Calculations with PBE in VASP 6.6.1 were used to find the biaxial strain in the (11-20) plane at which the density of MoN (NiAs type) is 9.14 g/cm³, within 0.01 g/cm³. The setting can only take the values -2.25, -1.5, -0.75 and 0 %.

Starting at 0 % gives 9.06 g/cm³.

The value so far is too low. Since stretching a crystal usually lowers its density, the next setting to try is -0.75 %, which gives 9.14 g/cm³.

That is within the tolerance of the target, so the search stops here after two runs.